The search concerns 11 crystals of two elements, of which one with a density of 3.24 g/cm³ (within 0.20 g/cm³) is wanted. Each density is calculated separately with revPBE+D3 in SIESTA 5.4.2.

The table below gives the mean atomic mass, which is known beforehand for each candidate.

| candidate | structure | mean atomic mass (u) |
|---|---|---|
| Sb2Te3 | R-3m | 125.3 |
| La2O3 | P-3m1 | 65.2 |
| HgF2 | fluorite | 79.5 |
| HgS | wurtzite | 116.3 |
| Li2Te | antifluorite | 47.2 |
| GeO2 | Pbcn | 34.9 |
| LaBr3 | P6_3/m | 94.7 |
| Na2O | Pnma | 20.7 |
| BiF3 | Fm-3m | 66.5 |
| Lu2O3 | P-3m1 | 79.6 |
| Si3N4 | P6_3/m | 20.0 |

Earlier results for crystals of two elements indicate that a higher mean atomic mass mostly comes with a higher density, and the candidates are chosen with this in mind. La2O3 is calculated first and yields 6.57 g/cm³. The result exceeds the target, and a candidate with a lower mean atomic mass is therefore chosen, namely Si3N4 (20.0 u). It yields 3.14 g/cm³. The target of 3.24 g/cm³ is met by Si3N4, with 3.14 g/cm³, after two runs.